### Determination of the biaxial strain in the (001) plane yielding a specified minimum direct gap for Li3AsO4 (Pnma)

For Li3AsO4 (Pnma), the biaxial strain in the (001) plane that brings the minimum direct gap to 6.852 eV within 0.007 eV was sought through calculations with PBE0@PBE in GPAW. The crystal structures had previously been relaxed with PBE. Results can be obtained at -1.5, -0.75, 0, +0.75 and +1.5 %, and at no other settings.

A first run was made at 0 % and gave 6.825 eV. As the value was too low and the direction of change was not yet known, a second run was made at +1.5 %. It gave 6.745 eV. A straight line through the last two runs reaches the target at about -0.51 %. The nearest available setting, -0.75 %, gave 6.853 eV. The target of 6.852 eV was thus met within the tolerance, and no further runs were made.